### Search among single layers for a target effective hole mass

Among 13 single layers, we look for one with an effective hole mass of 2.50 mₑ within 0.10 mₑ. The effective hole mass is calculated for one candidate at a time with GLLB-SC in GPAW. All crystal structures had previously been relaxed using r2SCAN.

Earlier calculations provide the minimum direct gap for every candidate. The following table collects these values.

| candidate | minimum direct gap (eV) |
|---|---|
| BaBi2Te4 | 2.32 |
| ZrBr2 | 1.17 |
| BaIn2Te4 | 1.52 |
| GaInSe2 | 2.67 |
| GaInS2 | 3.31 |
| GeO | 4.81 |
| GeBiSbTe4 | 1.55 |
| SnO | 4.51 |
| In2TeSe | 2.08 |
| ScGeBiTe4 | 1.58 |
| Al4TeSe2S | 2.77 |
| GaInTe2 | 2.21 |
| ZrPtSe3S | 1.29 |

Among single layers, a larger minimum direct gap mostly goes with a larger effective hole mass. This is known from earlier results. We use it to choose the next candidate.

The search starts with ScGeBiTe4, which gives 0.48 mₑ.

The result is below the target. A larger minimum direct gap is chosen next: Al4TeSe2S, with 2.77 eV, which gives 0.27 mₑ.

The result for Al4TeSe2S moved away from the target, against the rule of thumb. The minimum direct gap is therefore not all that counts. Since the value is too low, GeO is taken next for its larger minimum direct gap of 4.81 eV. The result is 2.47 mₑ.

The result agrees with the target of 2.50 mₑ within the tolerance. This crystal is the one looked for.